We want the mean nearest-neighbour distance of Co3Ni3Pt2 (Pm) to be 2.497 Å, within 0.001 Å. The question is which strain along [010] under uniaxial stress gives this. Calculations with EAM in LAMMPS 22 Jul 2025 answer it. Only the following settings can be computed: 0, +1.5, +3 and +4.5 %.

We start at 0 %. The result is 2.508 Å.
The first run used a setting at one end of the range, and its value is too high. Only settings on one side remain. The next run uses +3 %. It gives 2.502 Å.
A straight line through the last two runs reaches the target at about +5.5 %. The nearest setting available is +4.5 %. It gives 2.497 Å.
This meets the target of 2.497 Å within the tolerance. The search took three runs.